Using PBE in CP2K 2026.2, we look for the strain along [0001] under uniaxial stress at which GaInS3 (R-3) reaches a minimum direct gap of 0.48 eV, allowing 0.01 eV either way. The available settings are -1.5, -0.75, 0 and +0.75 %, and no others can be run.

The first run, at 0 %, gives 0.40 eV.
That is too low, and from one run we cannot tell which way to go, so the second run is at −0.75 %. It gives 0.44 eV.
A linear estimate based on the last two runs lands at about −1.50 %. The run at the nearest setting, −1.5 %, gives 0.48 eV.
This falls inside the tolerance, so the search is finished.